# Pressure as a control on the minimum optical phonon frequency of NaNO2 (Imm2)

The task was to find the pressure that brought the minimum optical phonon frequency of NaNO2 (Imm2) to 148.27 cm⁻¹, within 3.00 cm⁻¹. Calculations were done with PET-OMat-S in UPET. Runs were possible only at 0, 2.5, 5 and 10 GPa.

At 0 GPa, the first result was 121.52 cm⁻¹.

Because the first run, at an extreme setting, already gave a value that was too low, the search could only move in one direction. 5 GPa came next and gave 157.38 cm⁻¹.

With the target between the values at 0 GPa and 5 GPa, the next choice was 2.5 GPa. This gave 142.42 cm⁻¹.

The search ended without a match. 2.5 GPa and 5 GPa were adjacent settings whose results bracketed 148.27 cm⁻¹, yet both fell outside the tolerance. 2.5 GPa came closest with 142.42 cm⁻¹. Linear interpolation put the target at roughly 3.5 GPa.

The table below lists all runs described above, in the order in which they were made.

| pressure (GPa) | min. optical phonon at Γ (cm⁻¹) |
|---|---|
| 0 | 121.52 |
| 5 | 157.38 |
| 2.5 | 142.42 |